## Selecting from crystals of space group R-3 by minimum optical phonon frequency

The search covers 12 crystals of space group R-3 and looks for a minimum optical phonon frequency of 146 cm⁻¹ ± 4 cm⁻¹. Each candidate gets its own PBE calculation in CP2K. Each candidate already has a calculated volume per atom. The values are these:

| candidate | volume per atom (Å³) |
|---|---|
| NbCuO3 | 11.87 |
| Li6MoO6 | 10.12 |
| Si | 18.21 |
| La2GaInO6 | 13.50 |
| GePbB2O6 | 11.60 |
| MgSnO3 | 11.96 |
| MgTiO3 | 10.65 |
| LaScB2O6 | 12.12 |
| SiSn3O8 | 10.65 |
| ZnGeO3 | 10.43 |
| ZnSnO3 | 12.07 |
| SnPb6Se7 | 29.72 |

Earlier results for crystals of space group R-3 show a trend: as the volume per atom grows, the minimum optical phonon frequency mostly falls. This trend steers the choice of the next candidate.

1. For NbCuO3, the first candidate, the calculation gives 65 cm⁻¹.
2. That is too low, so the next candidate has a smaller volume per atom: Li6MoO6, at 10.12 Å³. It gives 150 cm⁻¹.

The value falls within the tolerance, which makes this the crystal the search looks for.